**TaAsO4 (Pnna): lattice parameter c as a function of share of As replaced by Sb**

The aim was to find the share of As replaced by Sb at which the lattice parameter c of TaAsO4 (Pnna) reached 5.077 Å, within 0.005 Å. This was determined by calculations with MACE-MPA-0 in MACE. Only the settings 0, 25, 50, 75 and 100 % were accessible to the calculations.

At 25 %, the initial calculation yielded 5.067 Å. This was lower than the target. A single result did not show in which direction to move, so the calculation was repeated at 50 %, which gave 5.055 Å. A linear estimate from the last two runs placed the target near 4 %. The run was made at the closest available setting, 0 %, and gave 5.091 Å. Between the neighbouring settings 0 % and 25 % the value passed the target of 5.077 Å, yet both results remained outside the tolerance. Setting 25 % gave the closest value, 5.067 Å, and a straight line through the two results reached the target near 15 %.